### Adjusting share of Zr replaced by Nb to reach a set volume per atom for Zr3Mn8Al (P3m1)

At which share of Zr replaced by Nb does the volume per atom of Zr3Mn8Al (P3m1) come to 13.4 Å³, within 0.1 Å³? This is determined by calculations with PBE in VASP 6.6.1. Calculations are restricted to the settings 0, 33.3, 66.7 and 100 %.

A first run at 0 % gives a value of 13.7 Å³.

With 66.7 %, the next run gives 13.1 Å³. This follows from the first run, which used the outermost setting and returned a value that was too high, so only one side of the range was left to search.

Fitting a straight line to the last two results puts the target near 33 %. A run at 33.3 %, the nearest available setting, yields 13.4 Å³.

The search ends here, since the result is close enough to the target. Total: three runs.